**Finding the biaxial strain in the (001) plane at which ScTaO4 (P2_1/c) reaches a target band gap**

Calculations with PBE in VASP are used to find the biaxial strain in the (001) plane at which the band gap of ScTaO4 (P2_1/c) equals 3.796 eV to within 0.010 eV. Within this work, runs are possible at -3.6, -2.4, -1.2 and 0 % and at no other settings.

Starting at 0 %, the calculation gives 3.701 eV. Because the opening run already used the outermost setting and came out too low, the search could move in one direction only. The next run used -1.2 %, with the result 3.794 eV. Since this result is close enough to the target of 3.796 eV, the search ends.